The question was which of 13 crystals of space group Cm had a minimum direct gap of 3.440 eV, within 0.100 eV. It was answered by LDA calculations in SIESTA 5.4.2, one candidate after another. Values of the mean nearest-neighbour distance were available from earlier calculations for all candidates. They are collected in the table below.

```
candidate,mean nearest-neighbour distance (Å)
ZnCd3Se2S2,2.44
Al2Ga2InAs5,2.46
ZnCd3Se4,2.52
AlGaO3,1.81
Mg5PbSe3S3,2.49
Al4B3P7,2.10
ZnCd3Te4,2.71
Mg2Sn2SeS3,2.70
CaCu2SnSe3S,2.40
Y3Sc2Al3N8,2.01
ZnCd3S4,2.41
Si3Sn2,2.46
Zr2TiGeO8,1.89
```

Among crystals of space group Cm, a larger mean nearest-neighbour distance mostly went with a smaller minimum direct gap in earlier results, and the search made use of this.

The first calculation, for Al2Ga2InAs5, gave a minimum direct gap of 0.786 eV. To raise the value, a smaller mean nearest-neighbour distance was needed. AlGaO3, with a mean nearest-neighbour distance of 1.81 Å, came next and gave 3.499 eV. With this, the crystal matching 3.440 eV had been found, after two runs.